**Biaxial strain in the (001) plane at which BaSb2 (P2_1/m) attains the wanted volume per atom**

The biaxial strain in the (001) plane at which the volume per atom of BaSb2 (P2_1/m) reaches 35.8 Å³ within 0.1 Å³ is sought. It is determined by r2SCAN calculations with the unnamed code. Runs are restricted to -1.5, 0, +1.5 and +3 %, and no other settings can be used.

A first run is made at 0 %, giving 36.2 Å³. It is known that stretching a crystal usually gives it more volume. With the current value too high, -1.5 % was therefore chosen next, and 35.8 Å³ was obtained. This is within the tolerance, and the search ends.